The question was at which pressure the lattice parameter c of CdCoB2 (Amm2) would come to 10.5303 Å, with a tolerance of 0.0200 Å. Calculations with LDA in CP2K were used to answer it. The available settings were 0, 2.5, 5 and 7.5 GPa, and no runs were made at other values.

At 5 GPa, the first calculation gave 10.4897 Å.

The next setting followed from physics: pressure usually shortens the lattice parameters. As the value was too low, we ran 2.5 GPa, which gave 10.5847 Å. No setting met the requirement. The neighbouring settings 2.5 GPa and 5 GPa gave results on either side of 10.5303 Å, and both were outside the tolerance. 5 GPa came closest, at 10.4897 Å, and linear interpolation placed the target at roughly 3.9 GPa.